### Finding the pressure that gives MgGeN2 (P3m1) a desired minimum direct gap

For MgGeN2 (P3m1), we searched for the pressure that brings the minimum direct gap to 0.754 eV, allowing a deviation of 0.010 eV, using r2SCAN as implemented in GPAW 26.7.0. Before the calculations reported here, each structure was relaxed with PBEsol. Runs are available at 0, 2, 4, 6 and 8 GPa and at no other settings.

Beginning at 6 GPa, we find 0.821 eV.

Since the result is too high and one run alone does not show the direction, a second run followed at 2 GPa. It yields 0.678 eV.

Following a straight line through the two most recent runs, we expect the target around 4.1 GPa. At 4 GPa, the nearest available setting, we obtain 0.751 eV.

This is within the tolerance of the target value, so the search ends here after three runs.